Target: a maximum zone-centre phonon frequency without LO shift of 698.79 cm⁻¹, within 10.00 cm⁻¹. Candidates: 12 crystals that contain aluminium. Each is calculated in turn with SevenNet-0 in SevenNet.

The bulk modulus of each candidate is known from earlier calculations. The values are listed below.

```
candidate           bulk modulus (GPa)
Sc2AlN3 (C2/m)                   239.3
AlCuAg (P3m1)                    106.3
Li3Al2GaO6 (C2/m)                126.4
MnAl4Ag (I4/mmm)                 118.8
AlCoAu (P3m1)                    161.1
La3TiAl2O9 (Cmmm)                175.5
Li3Al2Bi2 (C2/m)                  15.9
Al2Ga5Sb4As3 (R3m)                46.9
Al4SbAs2P (R3m)                   65.2
La2AlInO6 (R-3)                  148.2
Al6CoPt3 (P3m1)                  133.6
Zr3HfAlInN2 (P3m1)               138.3
```

Earlier results for crystals that contain aluminium show a trend. Those with a higher bulk modulus mostly have a higher maximum zone-centre phonon frequency without LO shift. This guides the choice of candidates.

The search starts with Li3Al2GaO6. The calculated maximum zone-centre phonon frequency without LO shift is 654.35 cm⁻¹. The last result is too low. A crystal with a higher bulk modulus is next. This is Zr3HfAlInN2, with a bulk modulus of 138.3 GPa. It gives 419.88 cm⁻¹. The result for Zr3HfAlInN2 moved away from the target. This goes against the rule of thumb. The bulk modulus is not all that counts. Since the value is too low, Sc2AlN3 follows. Its bulk modulus of 239.3 GPa is higher. The calculation gives 765.07 cm⁻¹. The value lies above the target. So the next candidate should have a lower bulk modulus. La3TiAl2O9 is chosen, at 175.5 GPa. Its result is 694.17 cm⁻¹. This crystal matches the target of 698.79 cm⁻¹. The search is complete after four runs.